# Mean nearest-neighbour distance of Mg2TiSiO6 (R3) as a function of strain along [1-100] under uniaxial stress

Target: mean nearest-neighbour distance of Mg2TiSiO6 (R3) equal to 1.856 Å ± 0.001 Å, varying the strain along [1-100] under uniaxial stress. Method: PBE, run in VASP 6.6.1. Only the settings -3, -2, -1 and 0 % can be computed.

Run 1: at 0 %, result 1.872 Å. It is known that stretching a crystal usually moves its atoms apart. With the present value too high, the next run uses -1 % and gives 1.867 Å. A straight line through the last two runs reaches the target at about -3.2 %. The nearest available setting is -3 %, which gives 1.856 Å. With this result the target of 1.856 Å is reached within the tolerance, and the search stops.